Screening crystals that contain tin by band gap

Which of 11 crystals that contain tin has a band gap of 3.240 eV, within 0.100 eV? We calculate the band gap with revTPSS in VASP 6.6.1, one candidate after another. Before these calculations, the crystal structures are relaxed with PBE.

The table below lists the known mean atomic mass of every candidate.

| candidate | mean atomic mass (u) |
|---|---|
| SiGe2SnO8 (P2/m) | 35.0 |
| BaTiSnPbO6 (Imm2) | 60.7 |
| VTlSnC (P3m1) | 96.5 |
| ZnCdSn2O4 (P4/mmm) | 59.9 |
| Sr2TiSnO6 (I4/m) | 43.8 |
| Mg2SiSnN4 (C2) | 31.4 |
| GeSnPb2 (P3m1) | 151.4 |
| Si3SnO8 (Cmmm) | 27.6 |
| LiAgSn2 (P-3m1) | 88.1 |
| GeSn2Pb3 (Imm2) | 155.3 |
| Zn2GeSnS6 (R3) | 51.4 |

For crystals that contain tin, earlier results link a higher mean atomic mass to a mostly smaller band gap, and the search relies on this link.

The search starts at GeSn2Pb3, whose band gap is 0.000 eV.

To bring the result up, we take a crystal with a lower mean atomic mass, namely Sr2TiSnO6 at 43.8 u. Its result is 3.003 eV.

A straight line through the last two results crosses the target at a mean atomic mass near 35.0 u. We therefore calculate SiGe2SnO8, whose mean atomic mass of 35.0 u is closest, and get 1.576 eV.

For SiGe2SnO8, the result departs from the target despite the rule of thumb. The mean atomic mass alone does not determine the outcome. We continue with Si3SnO8, whose mean atomic mass is lower at 27.6 u, because the last result is too low. This yields 3.231 eV.

Si3SnO8 meets the target with 3.231 eV, after four runs.